The search runs over 14 crystals of two elements. The target band gap is 6.215 eV, within 0.200 eV. One candidate at a time gets an LDA calculation in VASP 6.6.1. One point on the geometry. The structures come from an earlier relaxation with HSE06+D3.

One thing is known in advance: the mean atomic mass. This table gives it for each candidate.

<table>
<tr><th>candidate</th><th>mean atomic mass (u)</th></tr>
<tr><td>Bi2Te3 (R-3m)</td><td>160.2</td></tr>
<tr><td>CO2 (Pnma)</td><td>14.7</td></tr>
<tr><td>ZrSe3 (P2_1/m)</td><td>82.0</td></tr>
<tr><td>GeI3 (R-3)</td><td>113.3</td></tr>
<tr><td>Al2Te5 (C2/m)</td><td>98.9</td></tr>
<tr><td>HfSe3 (P2_1/m)</td><td>103.9</td></tr>
<tr><td>Ga2Te5 (C2/m)</td><td>111.1</td></tr>
<tr><td>InS (R-3m)</td><td>73.4</td></tr>
<tr><td>BiSe2 (C2/m)</td><td>122.3</td></tr>
<tr><td>Te2C (Pnma)</td><td>89.1</td></tr>
<tr><td>HgCl2 (Pnma)</td><td>90.5</td></tr>
<tr><td>Al2Se5 (C2/m)</td><td>64.1</td></tr>
<tr><td>CF4 (C2/c)</td><td>17.6</td></tr>
<tr><td>CO2 (Pbcn)</td><td>14.7</td></tr>
</table>

Among crystals of two elements, earlier results link the two properties. A higher mean atomic mass mostly comes with a smaller band gap. That guides the next choice. The first candidate is BiSe2. Its band gap comes out at 0.620 eV. That is too low. So we want a crystal whose mean atomic mass is lower. We take CO2 (Pnma), with a mean atomic mass of 14.7 u. It gives 6.330 eV. This meets 6.215 eV within the tolerance. So the search has found its crystal.